## Screening crystals that contain nitrogen for a target minimum direct gap

Sought here is a crystal among 11 crystals that contain nitrogen with a minimum direct gap of 5.0 eV, within 0.1 eV. Values come from HSE06@PBE in GPAW, one candidate at a time. All crystal structures had been relaxed with PBEsol before these calculations. The table below lists the mean atomic mass of each candidate, which is already known.

```json
[
  {"candidate": "Si2Ge3SnN8 (C2)", "mean atomic mass (u)": 36.1},
  {"candidate": "Zr2SN2 (P6_3/mmc)", "mean atomic mass (u)": 48.5},
  {"candidate": "AlGa7N8 (P3m1)", "mean atomic mass (u)": 39.2},
  {"candidate": "GaAlN2 (C2)", "mean atomic mass (u)": 31.2},
  {"candidate": "Mg4SbNCl2 (I-4m2)", "mean atomic mass (u)": 38.0},
  {"candidate": "Cd4Si2GeSnN8 (P1)", "mean atomic mass (u)": 50.6},
  {"candidate": "Y3GaN4 (P3m1)", "mean atomic mass (u)": 49.1},
  {"candidate": "SnH5CI3N2 (Amm2)", "mean atomic mass (u)": 45.4},
  {"candidate": "YAl2InN4 (P2/m)", "mean atomic mass (u)": 39.2},
  {"candidate": "MgSiN2 (I-42d)", "mean atomic mass (u)": 20.1},
  {"candidate": "YAlN2 (C2)", "mean atomic mass (u)": 36.0}
]
```

For crystals that contain nitrogen, a higher mean atomic mass has mostly gone with a smaller minimum direct gap in earlier results. The choice is guided by that. A first calculation, for AlGa7N8, returns 3.4 eV. Since the result falls short of the target, GaAlN2 follows, with a lower mean atomic mass of 31.2 u, and yields 3.4 eV. Too low. Turning to a lower mean atomic mass, the next candidate is MgSiN2 (20.1 u), which gives 5.0 eV. This crystal is the one sought, matching 5.0 eV. The search ends after three runs.